## The pressure that gives LaRu3Pb2 (P6/mmm) a chosen lattice parameter a

For LaRu3Pb2 (P6/mmm), the aim is to locate the pressure at which the lattice parameter a equals 5.774 Å within 0.005 Å. The runs below were done with PBEsol in GPAW 26.7.0. For this question the available runs cover 0, 1.5, 3 and 6 GPa only.

The first run, at 0 GPa, gives 5.803 Å. Given that pressure usually shortens the lattice parameters, a result that is too high calls for a move toward 3 GPa. The run there gives 5.753 Å.

A linear estimate from the last two results puts the target near 1.7 GPa, so the next run is at 1.5 GPa, the closest setting available, and gives 5.777 Å. With this the result falls inside the tolerance, so no further runs are needed.